# Adjusting biaxial strain in the (0001) plane to reach a target volume per atom for TbInCu (P-62m)

At which biaxial strain in the (0001) plane does the volume per atom of TbInCu (P-62m) reach 21.272 Å³, within 0.030 Å³? I answer this with PET-OMat-S calculations in UPET 0.3.1. Only the following settings can be used for a run: -2.25, -1.5, -0.75 and 0 %.

At 0 %, the first calculation yields 21.327 Å³.

So far the result has been too high. Stretching a crystal usually gives it more volume, which is why I chose −1.5 % for the next run. The result was 21.083 Å³.

I choose −0.75 %, between −1.5 % and 0 %, because the target lies between their results. This gives 21.196 Å³.

No setting meets the target. Settings −0.75 % and 0 % are neighbours, and 21.272 Å³ falls between their results, yet both miss by more than the tolerance. I report 0 % as the closest, at 21.327 Å³, and note that linear interpolation puts the target near −0.31 %.